Which of 13 crystals that contain zinc had a Young's modulus of 60 GPa, within 3 GPa? To find out, we calculated the Young's modulus of one candidate at a time, using CHGNet 0.3.0 in the chgnet package.

We began by looking up the volume per atom of each candidate, which earlier calculations had already provided. These values are collected here.

```json
[
  {"candidate": "ZnPt3", "structure": "Cu3Au type", "volume per atom (Å³)": 15.216},
  {"candidate": "TiZn3NiSiO8", "structure": "R3m", "volume per atom (Å³)": 10.527},
  {"candidate": "ZnSnPF", "structure": "P4/mmm", "volume per atom (Å³)": 19.127},
  {"candidate": "ZnAg3", "structure": "Cu3Au type", "volume per atom (Å³)": 17.204},
  {"candidate": "HfZn2", "structure": "cubic Laves", "volume per atom (Å³)": 16.599},
  {"candidate": "YZn", "structure": "CsCl type", "volume per atom (Å³)": 23.085},
  {"candidate": "LuZn", "structure": "CsCl type", "volume per atom (Å³)": 21.472},
  {"candidate": "ZnS", "structure": "zinc blende", "volume per atom (Å³)": 20.211},
  {"candidate": "ZnCd5O6", "structure": "P31m", "volume per atom (Å³)": 16.179},
  {"candidate": "ZnF2", "structure": "Pbcn", "volume per atom (Å³)": 12.041},
  {"candidate": "Zn2SeS", "structure": "P-4m2", "volume per atom (Å³)": 21.793},
  {"candidate": "ZnO", "structure": "wurtzite", "volume per atom (Å³)": 12.400},
  {"candidate": "MgZnW2O8", "structure": "P2", "volume per atom (Å³)": 11.525}
]
```

Our choice was guided by earlier results for crystals that contain zinc. In those, a larger volume per atom had mostly come with a lower Young's modulus.

We began with ZnS and obtained a Young's modulus of 43 GPa. This was too low, so next we chose a crystal with a smaller volume per atom: ZnAg3, whose volume per atom is 17.204 Å³. It gave 43 GPa. The result was below the target. We therefore picked ZnPt3, with a smaller volume per atom of 15.216 Å³, and got 82 GPa. A straight line through the last two results gave about 16.337 Å³ for the volume per atom we needed. The closest candidate still available was ZnCd5O6, at 16.179 Å³, and it gave 59 GPa. That was close enough, and we had found the crystal we were after.